**The density of crystals that contain beryllium and the search for a target value**

Among 11 crystals that contain beryllium, one with a density of 11.2 g/cm³ (tolerance 0.4 g/cm³) is sought. Each candidate is calculated in turn with PBE in VASP. Known mean atomic mass of each candidate:

```
candidate,structure,mean atomic mass (u)
BeSe3,Im-3m,61.48
BeS,wurtzite,20.54
BeOs,rock salt,99.62
BeRe2O3,P6/mmm,71.57
DyBe,P2_1/c,85.76
BeSe,P6_3/mmc,43.99
NaBe2,rutile,13.67
Ba2Be,P4/nmm,94.56
Be2H,P-1,6.34
BeSe,rock salt,43.99
Mg2BeS3,P6mm,25.63
```

Earlier results for crystals that contain beryllium show that those with a higher mean atomic mass mostly have a higher density. This guides the choice. First: BeOs, giving 14.3 g/cm³. Above the target, so a lower mean atomic mass is needed: BeRe2O3, at 71.57 u, gives 11.1 g/cm³. This is the crystal sought. The search took two runs.